The task is to find the thickness of a film with (110) faces at which the electron affinity of InP (zinc blende) reaches 4.185 eV, within 0.009 eV. We answer this with PBEsol calculations in VASP 6.6.1. The workflow can run calculations only at 4.2, 10.4, 16.6 and 22.8 Å.

At 22.8 Å, the first calculation gives 4.300 eV. With the first result too high and the first setting already at the edge of the range, there is only one direction left to search. Running 10.4 Å next gives 4.187 eV. The result is within the tolerance, which ends the search.